## Search over biaxial strain in the (001) plane for a target volume per atom in Sr2TiNbO6 (I4/m)

This section describes a search for the biaxial strain in the (001) plane that brings the volume per atom of Sr2TiNbO6 (I4/m) to 11.98 Å³, within a tolerance of 0.05 Å³. All runs used AM05 in SIESTA 5.4.2. Only the settings -3, -1.5, 0 and +3 % are accessible in these calculations.

At 0 %, the first calculation yields 12.45 Å³. At this point the value is too high. It is known that stretching a crystal usually gives it more volume. Following this, we chose −1.5 %, which gives 12.20 Å³.

The linear estimate based on the last two runs is about −2.8 %. At −3 %, the nearest setting available, the result is 11.97 Å³. The result falls within the tolerance, which completes the search after three runs.